Choosing the biaxial strain in the (110) plane at which LiMgN (half-Heusler) attains a required electronic permittivity

For LiMgN (half-Heusler), which biaxial strain in the (110) plane gives an electronic permittivity of 4.978, within 0.006? We answer this with calculations in Quantum ESPRESSO, using PBE+D3(BJ). The crystal structures had been relaxed beforehand with another method, PBE. Runs are possible at -2.4, -1.6, -0.8 and 0 % and at no other settings.

The first run, at 0 %, gives 5.072. With the first setting already at the limit of the range and its result too high, every remaining candidate lies on one side. Next in line is −1.6 %, with a result of 4.996.

The last step went the right way but not far enough, so the next run is at −2.4 %, further on. It gives 4.965. The target of 4.978 lies between the results for −2.4 % and −1.6 %, which are neighbouring settings, yet neither result falls within the tolerance. The closer of the two is −2.4 %, with 4.965. A straight line between the two results reaches the target at about −2.06 %.